### The pressure at which AlAs (zinc blende) reaches a target density

We want to find the pressure at which the density of AlAs (zinc blende) reaches 3.924 g/cm³, within 0.010 g/cm³. We answer this with calculations using LDA in SIESTA 5.4.2. Only the following settings are possible for the runs: 0, 2, 4 and 6 GPa.

We start at 0 GPa. The result is 3.738 g/cm³. The result was too low, so the setting had to change. From physics, pressure raises the density. This points to 2 GPa, which gave 3.836 g/cm³.

A straight line through the last two runs reaches the target at about 3.8 GPa. The nearest setting we can use is 4 GPa. It gives 3.926 g/cm³. This result is within the tolerance. The search took three runs in total.